We seek, among 12 crystals of two elements, one with a band gap of 1.319 eV (tolerance 0.300 eV). Candidates are calculated one by one with B1WC in VASP 6.6.1. The crystal structures had previously been relaxed with HSE06+D3.

The mean atomic mass, already known for each candidate, is listed below.

\begin{tabular}{lrr}
\hline
candidate & structure & mean atomic mass (u) \\
\hline
HfSe2 & CdI2 type & 112 \\
AsCl3 & R-3 & 45 \\
Se2C & P4\_2/mnm & 57 \\
CO2 & P4\_2/mnm & 15 \\
CO2 & Pbcn & 15 \\
CO2 & Pa-3 & 15 \\
SnS2 & R-3m & 61 \\
SnO & Cmce & 67 \\
CO2 & rutile & 15 \\
Se2C & Pnma & 57 \\
SO2 & Aea2 & 21 \\
InSe & P6\_3/mmc & 97 \\
\hline
\end{tabular}

Among crystals of two elements, a higher mean atomic mass has mostly gone with a smaller band gap in earlier results, and we use this to choose.

First, SnO: 2.195 eV. The result is too high, so a crystal with a higher mean atomic mass comes next: InSe, with a mean atomic mass of 97 u. It gives 1.266 eV. This crystal therefore meets the requirement, which ends the search.